To find which of 16 crystals that contain oxygen has a mean nearest-neighbour distance of 1.888 Å within 0.020 Å, I calculated the mean nearest-neighbour distance for one candidate at a time with MACE-MPA-0 in MACE. The table below gives the known mean atomic mass of each candidate.

```
candidate  structure  mean atomic mass (u)
HfSn3O8        P-4m2                 55.22
CaRu2PbO6      I-42m                 54.54
Cu5SnO6         P3m1                 44.37
TiAl2BiO6     P4/mmm                 40.68
CsAsH2O4        P2_1                 34.23
BaZr3O6       P4/mmm                 50.70
SrPbS2O8      Pmc2_1                 40.58
TiWO5           I4mm                 44.53
Y3ScO6            R3                 40.77
Hf2VRuO8        Cmm2                 53.08
YAlO3       P6_3/mmc                 32.78
ScTaPb2O6       Amm2                 73.63
LaTiSO6         P312                 34.98
RuO2            Pa-3                 44.36
ZrSi3O8         P3m1                 25.29
CuWO4            P-1                 51.90
```

What helps in picking candidates is that, for crystals that contain oxygen, earlier results mostly pair a higher mean atomic mass with a larger mean nearest-neighbour distance.

The calculation for ScTaPb2O6, the first candidate, gives 2.064 Å. That is too high, so the next candidate should have a lower mean atomic mass: HfSn3O8, with 55.22 u. It gives 2.049 Å. We are above the target, so I chose TiWO5, which has a lower mean atomic mass (44.53 u). The calculation gives 1.879 Å. So this crystal is the one, found after three runs.